**Which pressure gives the target lattice parameter c in GaInSb2 (P3m1)**

For GaInSb2 (P3m1), the lattice parameter c is to be brought to 7.4226 Å within 0.0050 Å by choosing the pressure. Runs use PBE in VASP. Calculations are limited to 0, 0.5, 1 and 2 GPa.

A first run is made at 0 GPa. It gives 7.4788 Å. So far the result is too high. It is known that pressure usually shortens the lattice parameters. The search therefore moves to 0.5 GPa, which gives 7.4508 Å. On a linear estimate the target lies at about 1.00 GPa. The nearest setting that can be used is 1 GPa. It gives 7.4244 Å. This lies close enough to the target of 7.4226 Å, and the search stops after three runs.

Summary of every run, earliest first.

| pressure (GPa) | c (Å) |
|---|---|
| 0 | 7.4788 |
| 0.5 | 7.4508 |
| 1 | 7.4244 |